The task is to find the biaxial strain in the (001) plane at which MgSiGeSnN4 (Cm) has a minimum direct gap of 1.657 eV, to within 0.006 eV. The answer is sought through PBEsol calculations in VASP 6.6.1. Runs can be performed only at -1, 0, +1 and +2 %.

Starting at 0 %, one obtains 1.575 eV. This is too low, and a single run cannot show which way to move, so a second run is made at −1 %. It gives 1.527 eV. The straight line through the two most recent results meets the target at about +1.7 %. The nearest possible setting is +2 %, and it gives 1.656 eV. This falls within the tolerance of the target, so the search ends.